Search among 14 crystals that contain oxygen for a mean nearest-neighbour distance of 2.2117 Å (tolerance 0.0200 Å). Each candidate run separately, MACE-MPA-0+D3(BJ) in MACE 0.3.16. Listed below: candidates and mean atomic mass (known beforehand).

```
candidate      structure  mean atomic mass (u)
BaCaTi2O6           Imm2                 36.91
SrCaHf2O6         P4/mmm                 58.07
Al6WO12              R-3                 28.30
KYSi2O6            I-42m                 28.02
LuNbO4              P2/c                 55.31
Li2TaNbO6            R-3                 38.37
NaMnO2               P-1                 27.48
BaSr4O5             Immm                 56.78
CaLi2Nb2O7          Cmcm                 29.31
Ta2Zn2O7           Fd-3m                 54.97
TiPbTeO2          P4/mmm                 82.93
Ba6Na2BiAsO12        R-3                 61.17
LiNbO3               R3c                 29.57
NaLiTa2O6             R3                 48.78
```

Guide for the search: in earlier results for crystals that contain oxygen, mean nearest-neighbour distance mostly rises with mean atomic mass, a higher mean atomic mass going with a larger mean nearest-neighbour distance.

1. Start with Al6WO12: 1.8841 Å.
2. This is too low, so the next candidate has a higher mean atomic mass: SrCaHf2O6, with 58.07 u. It gives 2.2193 Å.

This is the crystal sought. Search closed.